Screening crystals of space group P-3m1 by band gap

Question: which of 13 crystals of space group P-3m1 has a band gap of 2.983 eV, within 0.200 eV? We calculate the band gap one candidate at a time, using HSE06@PBE in GPAW. The crystal structures were relaxed beforehand with PBE.

For all candidates, the mean atomic mass is known in advance:

```
candidate    mean atomic mass (u)
Al2GaInO6                    33.5
Sr2H3I                       50.9
Cs2RbPb3I9                  141.0
ZnPb2S3                      96.0
Ba2Li2Mg2O5                  37.9
Rb2GeF6                      39.7
Ca2Li2Mg2O5                  20.2
MgPb2Br6                    102.0
Sr3Zr2HfO9                   51.2
Sr2Li2Mg2O5                  28.9
SrMg2As2                     57.2
Cs2PdC2                      79.3
Cs3Sb2Cl9                    68.7
```

We pick candidates using earlier results for crystals of space group P-3m1. In that group, a higher mean atomic mass mostly means a smaller band gap.

We start with Al2GaInO6. The result is 4.081 eV.

Above target. The next choice is Sr3Zr2HfO9, with a higher mean atomic mass of 51.2 u. Its result is 5.274 eV.

With Sr3Zr2HfO9, the value moved away from the target. This shows that the mean atomic mass is only a rough guide. Since the value is too high, we look for a higher mean atomic mass. ZnPb2S3 has 96.0 u. It gives 0.474 eV.

The last two results suggest, by a straight line, a mean atomic mass of about 72.6 u. Among those left, Cs3Sb2Cl9 is nearest with 68.7 u. It yields 3.090 eV.

This crystal meets the target of 2.983 eV within the tolerance. We stop here, after four runs.